The task is to find out at which biaxial strain in the (001) plane the maximum atomic spin moment of FeAuTeO (Cmme) equals 3.170 μB, within 0.005 μB, using calculations with PBE in the unnamed code. We can only run the calculations at the following settings: -2.25, -1.5, -0.75 and 0 %. Values in between are not available.

The first run, at -2.25 %, gives 3.075 μB.
Here is what we know so far: the first run used the end of the range, and its value is too low. The remaining settings all lie on one side of it. Trying -1.5 % next, we get 3.108 μB.
The linear estimate from the last two runs is about -0.09 %. The closest setting we can use is 0 %, which gives 3.168 μB.
Good, that lies within the tolerance of the target value. The search ends here.